### Tl2BiSbSe4 (C2/m): the biaxial strain in the (010) plane needed for a wanted density

Question: what biaxial strain in the (010) plane gives Tl2BiSbSe4 (C2/m) a density of 7.88 g/cm³, within 0.02 g/cm³? The runs below use PBEsol as implemented in VASP 6.6.1. The settings I can compute are limited to -2, -1, 0, +1 and +2 %.

The first run, at 0 %, gives 7.79 g/cm³.

So far the result is too low. Because stretching a crystal usually lowers its density, the next run used −2 %. It gives 7.99 g/cm³.

Drawing a straight line through the last two results puts the target near −0.9 %. At −1 %, the nearest setting, I obtain 7.89 g/cm³.

That is within the tolerance, so the search ends here.

Below are the runs described above, listed from first to last.

| strain (%) | density (g/cm³) |
|---|---|
| 0 | 7.79 |
| −2 | 7.99 |
| −1 | 7.89 |